At which volume per atom does the pressure of GaN (rock salt) come to 4.6 GPa, within 1.0 GPa? We answer this with revPBE+D4 calculations in the unnamed code. The available settings are 8.86, 8.862, 9.046, 9.239, 9.416 and 9.6 Å³. No others can be used.

The first run is at 9.416 Å³. It gives −4.4 GPa.

The value so far is too low. We know that a smaller volume means a higher pressure. The next setting is therefore 9.239 Å³. It gives −0.2 GPa.

A linear estimate puts the target at about 9.037 Å³. The closest setting we can use is 9.046 Å³. This yields 5.0 GPa.

The target of 4.6 GPa is met within the tolerance. The search stops here.